Which of 11 crystals that contain ruthenium has a transverse speed of sound of 2.4 km/s, to within 0.1 km/s? The transverse speed of sound is calculated with PBEsol in the unnamed code, one candidate at a time. We begin with the volume per atom of each candidate, known from previous calculations and set out below.

| candidate | structure | volume per atom (Å³) |
|---|---|---|
| Al2Ru3Mo3 | R32 | 14.320 |
| NbPtIrRu | P4mm | 14.934 |
| TiRuWC | P-6m2 | 12.424 |
| CoRu | Cmcm | 11.678 |
| K2ZrRuO6 | Fm-3m | 12.643 |
| Al2CoRu | Heusler | 12.271 |
| Ga2Ru | Fddd | 13.862 |
| HfPdRuSi2 | I-4m2 | 15.113 |
| PtRhRu2 | I4/mmm | 13.759 |
| RuO2 | Pa-3 | 9.313 |
| Ta5RuW4 | P4/mmm | 16.316 |

For crystals that contain ruthenium, earlier results indicate that the transverse speed of sound is mostly lower where the volume per atom is larger. We let this steer the search.

Starting with HfPdRuSi2, the calculation gives 3.0 km/s.

Since the value is too high, we choose Ta5RuW4, with a larger volume per atom of 16.316 Å³, and obtain 2.3 km/s.

This is the crystal that meets the target of 2.4 km/s, and we stop after two runs.